**Screening crystals with the fluorite structure for a target minimum optical phonon frequency**

The question is which of 11 crystals with the fluorite structure has a minimum optical phonon frequency of 131.28 cm⁻¹, within 5.00 cm⁻¹. The minimum optical phonon frequency is calculated one candidate at a time with PET-OMat-S in UPET. For every candidate, the mean atomic mass is known in advance. It is listed below.

| candidate | mean atomic mass (u) |
|---|---|
| TaAl2 | 78.3 |
| PdSi2 | 54.2 |
| NiCu2 | 61.9 |
| CrSi2 | 36.1 |
| CoW2 | 142.2 |
| HfO2 | 70.2 |
| CuW2 | 143.7 |
| TiAl2 | 33.9 |
| BaH2 | 46.4 |
| NiGe2 | 68.0 |
| NiW2 | 142.1 |

Within crystals with the fluorite structure, the mean atomic masses and minimum optical phonon frequencies from earlier results mostly move in opposite directions. A higher mean atomic mass thus points to a lower minimum optical phonon frequency. This guides which candidate is tried next.

The calculation for CuW2 comes first. It yields 113.90 cm⁻¹. Too low, so we move to a lower mean atomic mass. The candidate is NiW2, at 142.1 u. The calculation yields 127.14 cm⁻¹. The tolerance is met by this crystal. The search took two runs in total.